### Target lattice parameter a of Ta3AlCo8 (C2/m): scan over share of Ta replaced by Nb

Calculations with PBEsol in SIESTA were run for Ta3AlCo8 (C2/m) to find the share of Ta replaced by Nb giving a lattice parameter a of 8.7258 Å, within 0.0008 Å. The available settings were 0, 33.3, 66.7 and 100 %, and no runs were made at other values.

A first run was made at 66.7 %. It gave 8.7390 Å. The value was above the target. Since a single run gave no direction, we tried 33.3 % next, which gave 8.7356 Å. That moved toward the target without reaching it, and we continued to 0 %, which gave 8.7259 Å. With this result inside the tolerance, the search was complete after three runs.